Using VASP at the PBEsol level, we search for the share of As replaced by P at which the density of YAs (rock salt) equals 5.15 g/cm³ within 0.06 g/cm³. In the present work, only the settings 0, 25, 50, 75 and 100 % were accessible to calculation.

An initial calculation at 25 % yields 5.44 g/cm³.
The value lies above the target. To establish the direction of change, a second run at 75 % is made, giving 4.84 g/cm³.
From a linear estimate through the last two points, the target is expected near 49 %. We therefore run at 50 %, the closest available setting, and obtain 5.15 g/cm³.
This falls within the tolerance, and the search is accordingly concluded.